Using PET-OMat-S in UPET, we searched for the share of As replaced by P giving a lattice parameter a of 3.941 Å for GaAlAs2 (P-4m2), to within 0.008 Å. The available runs covered 0, 25, 50, 75 and 100 % and no other settings.

The first run, at 0 %, gave 4.064 Å.
Because the first run, at an extreme setting, already gave a value that was too high, the search could only move in one direction. 25 % came next and gave 4.021 Å.
A linear estimate from the last two runs put the target near 72 %, so we ran at 75 %, the closest setting available. It gave 3.937 Å.
This met the target of 3.941 Å within the tolerance after three runs in total.

The following table records each run in the sequence in which it was performed.

```
share replaced (%)  a (Å)
0                   4.064
25                  4.021
75                  3.937
```